Can one of 16 films that contain aluminium reach an electron affinity of 3.28 eV? A match within 0.08 eV counts. We test candidates one after another with LDA, run in GPAW. A separate method, PBE, was used earlier to relax the crystal structures.

Past calculations have worked out the band gap for each of these crystals. The table below collects them.

| candidate | crystal structure | film | band gap (eV) |
|---|---|---|---|
| Al5P4N(100) | Imm2 | 7.5 Å | 1.421 |
| GaAlP2(11-20) | P3m1 | 9.7 Å | 1.604 |
| GaAlN2(11-20) | P3m1 | 6.3 Å | 2.171 |
| Al2CS(11-20) | R3m | 13.8 Å | 0.806 |
| AlGaO3(10-11) | R-3 | 8.1 Å | 2.546 |
| RbAlF4(100) | P4/mbm | 10.4 Å | 5.645 |
| Al3As2P(110) | – | 12 Å, P at the surface | 0.985 |
| AlH3(010) | Pnnm | 3.7 Å | 2.859 |
| Al3Ga2As5(100) | Imm2 | 6.1 Å | 0.317 |
| Al6As5P(10-10) | P31m | 18.1 Å | 1.427 |
| AlN(110) | zinc blende | 6.2 Å | 2.462 |
| ScAlGaN3(010) | Imm2 | 6.6 Å | 1.816 |
| AlP(110) | zinc blende | 5.8 Å | 0.369 |
| Al4GaAsP4(010) | Cm | 3.9 Å | 2.051 |
| AlGa2As2P(010) | Imm2 | 18.0 Å | 0.926 |
| AlSb(110) | zinc blende | 19.8 Å | 0.670 |

For films that contain aluminium, earlier results point one way. When the band gap is larger, the electron affinity is mostly smaller. That helps decide which candidate to try. For Al4GaAsP4(010), the first candidate, the electron affinity is 3.99 eV. The result is above the target. We turn to a crystal with a larger band gap: AlGaO3(10-11), at 2.546 eV. Its result is 5.01 eV. The result for AlGaO3(10-11) moved away from the target, against the rule of thumb. So the band gap is not all that counts. The search goes on. To bring the value down, we need a larger band gap. RbAlF4(100) has 5.645 eV and gives 1.90 eV. To bring the value up, we need a smaller band gap. AlH3(010) has 2.859 eV and gives 3.25 eV. That is close enough to 3.28 eV. The search among the crystals ends here.